# Matching a target minimum direct gap within a set of crystals of space group P4mm

The question here is which of 10 crystals of space group P4mm has a minimum direct gap of 4.454 eV, within 0.090 eV, where the minimum direct gap is calculated with B3LYP in VASP one candidate at a time. Structure relaxation was done separately with PBE+D3(BJ) before the calculations shown here. Below, each candidate is shown with its mean atomic mass, known beforehand.

| candidate | mean atomic mass (u) |
|---|---|
| MgTiO3 | 24.03 |
| MgSnO3 | 38.20 |
| TiHgBi2O6 | 76.24 |
| MgZrO3 | 32.71 |
| In2IBrO2 | 78.07 |
| Sb2IBrO2 | 80.39 |
| As2IBrO2 | 64.77 |
| MgHfO3 | 50.16 |
| Bi2IBrO2 | 109.46 |
| MgGeO3 | 28.99 |

Earlier results for crystals of space group P4mm show that those with a higher mean atomic mass mostly have a smaller minimum direct gap, and this guides which candidate to try next.

The search begins with MgTiO3, at 5.218 eV.

That is too high, so a crystal with a higher mean atomic mass is next: MgHfO3, whose mean atomic mass is 50.16 u. It gives 4.404 eV.

Since the result agrees with the target value, 4.454 eV, within the tolerance, this is the crystal we wanted.